The question is this. At which share of Sc replaced by Ti does the volume per atom of ScRu (CsCl type) reach 14.29 Å³, within 0.08 Å³? We answer it with calculations using PBEsol in VASP 6.6.1. The available settings are limited to 0, 25, 50, 75 and 100 %. Other settings cannot be computed.

A first calculation at 0 % gives 15.91 Å³.

The first setting tried was the outermost one available. The value it produced was too high. Only one direction is left open. The next run uses 25 % and returns 15.39 Å³.

A straight line through the last two runs reaches the target at about 78 %. The nearest available setting is 75 %, which gives 14.51 Å³.

The last step went the right way but not far enough. The next run goes further, to 100 %, and gives 14.11 Å³.

No setting gives a result within the tolerance. The target, 14.29 Å³, lies between the results for the neighbours 75 % and 100 %. The closer of these is 100 %, at 14.11 Å³. If we interpolate linearly, the target would be reached at about 89 %.